To find where the change in volume per atom of AlIn4Sb5 (Imm2) equals -4.22 % within 0.10 %, we vary the pressure and calculate each setting with PET-OMAD-S in UPET. We compute this quantity only at 0.5, 1, 1.5 and 2 GPa.

We start at 1.5 GPa and obtain -3.24 %. A second run at 2 GPa gives -4.16 %. It is needed because the first value is too high and one run does not show which way to move. This result lies within the tolerance, and the search ends.